It was to be determined which of 9 crystals that contain hafnium has a formation energy of -2.131 eV/atom within 0.100 eV/atom. Candidates were calculated one after the other using GPAW 26.7.0 at the LDA level. The table below gives the previously known mean atomic mass of each candidate.

| candidate | mean atomic mass (u) |
|---|---|
| HfPbBi2O6 (R3) | 90 |
| HfSnO4 (P-4m2) | 60 |
| ZrHfIn (Ima2) | 128 |
| Hf2Ge2SeS (P4mm) | 102 |
| ZrHfTa2Si4 (Pmm2) | 93 |
| Hf2AsC (R-3m) | 111 |
| HfO2 (P4_2/nmc) | 70 |
| CaHfSi2 (Amm2) | 69 |
| LuHf2NbO8 (Cmm2) | 63 |

For crystals that contain hafnium, it was found earlier that the formation energy is mostly higher where the mean atomic mass is higher. This trend is used in selecting candidates. For HfO2, calculated first, the result was -3.868 eV/atom. The value falls short of the target. Accordingly, Hf2Ge2SeS, whose mean atomic mass is higher at 102 u, was calculated next and yielded -1.146 eV/atom. Drawing a straight line through the previous two results pointed to a mean atomic mass of about 90 u. Among those left, HfPbBi2O6 (90 u) was closest. Its result was -2.073 eV/atom. This crystal meets the tolerance and is recorded as the result of the search, which required three runs.